Which of the crystals that contain tin meets the band gap requirement

The goal is a band gap of 3.19 eV, within 0.10 eV, and the candidates are 14 crystals that contain tin. Calculations with LDA in Quantum ESPRESSO are done for one candidate at a time. Before these calculations, the structures were relaxed with PBE.

The table below lists the mean atomic mass of each candidate, which is already known.

```
candidate             mean atomic mass (u)
Mg2Sn (antifluorite)                 55.77
Ti2SnPbS6 (P4/mmm)                   61.40
NiCuAg2Au4Sn4 (C2/m)                133.39
Sr2ZrSnO6 (P4/mmm)                   48.12
SnF2 (P4_12_12)                      52.24
Cu3Au2PdSn2 (Pm)                    116.05
HfSiGeSnO8 (Cm)                      43.83
HfSi2SnO8 (Cm)                       40.11
Si2GeSnO8 (C2)                       31.29
Si2GeSn3N8 (Pm)                      42.64
Ti3Sn (Cu3Au type)                   65.58
SnSiO4 (Cmmm)                        35.13
GeSnO4 (P2_1/c)                      42.56
ZrSi2GeSn2N8 (Pm)                    40.68
```

Earlier results for crystals that contain tin show that those with a higher mean atomic mass mostly have a smaller band gap. This guides the choice of candidates.

1. A first calculation for NiCuAg2Au4Sn4 gives a band gap of 0.00 eV.
2. That is too low. A candidate with a lower mean atomic mass is needed, so SnF2 (52.24 u) comes next and gives 3.16 eV.

The result lies within the tolerance, which makes this the crystal the search set out to find.